**Which of the crystals of space group P6_3mc comes closest to the target density**

We have been working through 10 crystals of space group P6_3mc to find one with a density of 8.8 g/cm³, within 0.2 g/cm³, by calculating the density of each candidate in turn with rev-vdW-DF2 in Quantum ESPRESSO. Below, each candidate appears with its mean atomic mass, which was available from the outset.

\begin{tabular}{lr}
\hline
candidate & mean atomic mass (u) \\
\hline
PbI2 & 153.7 \\
Ga4TeSe3 & 80.4 \\
GeSe & 75.8 \\
BiTeCl & 124.0 \\
MoTeSe & 100.8 \\
WTeSe & 130.1 \\
BiSCl & 92.2 \\
GePb4C3 & 117.2 \\
SiC & 20.0 \\
PbSe & 143.1 \\
\hline
\end{tabular}

Among crystals of space group P6_3mc, a higher mean atomic mass has generally gone together with a higher density in earlier results, so the search was steered accordingly.

The first candidate was WTeSe, whose density came out as 9.4 g/cm³. That was higher than wanted, so the search continued with GePb4C3, which has a lower mean atomic mass at 117.2 u. Its result was 8.9 g/cm³. That matches the target of 8.8 g/cm³, and the search was complete.